We want to find which of 13 films with (100) faces that contain phosphorus has a work function of 2.777 eV, within 0.070 eV. We calculate the work function for one candidate at a time with PBE in VASP 6.6.1.

Earlier calculations give the mean nearest-neighbour distance of each candidate, as listed below.

| candidate | crystal structure | film | mean nearest-neighbour distance (Å) |
|---|---|---|---|
| Co2ReWP2(100) | Pmn2_1 | 5.7 Å | 2.2625 |
| LaY3P4(100) | I4/mmm | 5.8 Å | 2.7792 |
| CaAg2P2(100) | I4/mmm | 4.2 Å | 2.5178 |
| PdP2(100) | C2/c | 11.8 Å | 2.2543 |
| TaNbP2(100) | Imm2 | 6.7 Å | 2.4641 |
| CeRuPO(100) | P4/nmm | 6.0 Å | 2.2733 |
| Cs2ZrAsP(100) | Immm | 10.3 Å | 2.9230 |
| ScCuP2(100) | P4/nmm | 5.4 Å | 2.4449 |
| W3P2C(100) | – | 9 Å, C at the surface | 2.3098 |
| Ta5As3P2(100) | – | 9 Å, P at the surface | 2.5244 |
| LaNi2P2(100) | I4/mmm | 6.0 Å | 2.3747 |
| AlGa4P5(100) | I-4 | 4.4 Å | 2.3493 |
| LiNi2AgP2(100) | – | 8 Å, Ag at the surface | 2.3123 |

To choose the next candidate, I rely on earlier results for films with (100) faces that contain phosphorus: those with a larger mean nearest-neighbour distance mostly have a smaller work function. The first candidate is PdP2(100), and its work function is 5.067 eV. To bring the result down, we look for a crystal with a larger mean nearest-neighbour distance. Cs2ZrAsP(100), at 2.9230 Å, gives 2.788 eV. The result falls within the tolerance, so this is the crystal the search is after.